# Picking one of the films that contain magnesium by its electron affinity

Among 9 films that contain magnesium, which one comes to an electron affinity of 3.405 eV, within 0.050 eV? To find out, HSE06 calculations are run in VASP 6.6.1, one crystal at a time. Structural relaxation was done first, with PBE, and the calculations here were run on the resulting structures. The table below collects the band gap for every candidate, as found in earlier calculations.

```
candidate        crystal structure    film  band gap (eV)
Mg5Te2S3(100)                I-4m2   4.3 Å            2.6
MgO(001)                 rock salt   8.5 Å            4.9
SrMgTeSe(11-20)                R3m   4.3 Å            2.9
Mg6SiGeSn(100)                Imm2   4.6 Å            0.9
MgTe2(111)                    Pa-3  12.3 Å            1.4
Mg2GeSe3(11-20)              P-3m1   7.9 Å            1.9
Mg6SiGe2(100)                 Immm   9.1 Å            0.8
MgMnS2(010)                     Cm   7.3 Å            2.5
MgZnO2(11-20)                 P3m1   6.6 Å            3.8
```

The choice is guided by a trend seen earlier for films that contain magnesium. Those with a larger band gap mostly show a smaller electron affinity. The first candidate is Mg5Te2S3(100), with an electron affinity of 2.794 eV. The result is too low. We move to a crystal with a smaller band gap, Mg2GeSe3(11-20) (1.9 eV), which gives 3.415 eV. So this crystal meets the target 3.405 eV, and no further candidates need to be checked.